The aim is to find which of 11 films with (11-20) faces that contain germanium has an electron affinity of 2.2 eV, to within 0.1 eV. The electron affinity is calculated with HSE06@PBE in GPAW 26.7.0, one candidate at a time. Before these calculations, the crystal structures were relaxed with r2SCAN. Earlier calculations provide the band gap of every candidate, as listed in the following table.

| candidate | crystal structure | film | band gap (eV) |
|---|---|---|---|
| Si3Ge2Sn(11-20) | P3m1 | 4.0 Å, H-capped | 2.721 |
| GeSnTeSe(11-20) | R3m | 6.3 Å | 0.970 |
| GeSnSeS(11-20) | R3m | 4.0 Å | 1.691 |
| MgGeN2(11-20) | R3m | 4.8 Å | 1.806 |
| Si3Ge(11-20) | R3m | 3.9 Å, H-capped | 2.852 |
| GeTe(11-20) | R3m | 4.2 Å | 1.026 |
| Ge2SnTe2Se(11-20) | P3m1 | 6.3 Å | 1.148 |
| Si4GeSn(11-20) | P3m1 | 6.1 Å, H-capped | 2.081 |
| SiGe(11-20) | wurtzite | 3.9 Å, H-capped | 3.750 |
| CdGeO3(11-20) | R-3c | 7.9 Å | 2.445 |
| CsGeCl3(11-20) | R3m | 11.6 Å | 3.630 |

For films with (11-20) faces that contain germanium, previous results indicate that the band gap and the electron affinity tend to move in opposite directions, a larger band gap mostly accompanying a smaller electron affinity. The next candidate is chosen with this in mind.

1. First, Si3Ge2Sn(11-20) is calculated, giving an electron affinity of 2.7 eV.
2. The value is too high. A crystal with a larger band gap is taken next, CsGeCl3(11-20) (3.630 eV), and gives 2.6 eV.
3. Since the result exceeds the target, SiGe(11-20) is chosen next for its larger band gap of 3.750 eV. Its value is 2.2 eV.

This crystal matches the target within the tolerance and is the one sought.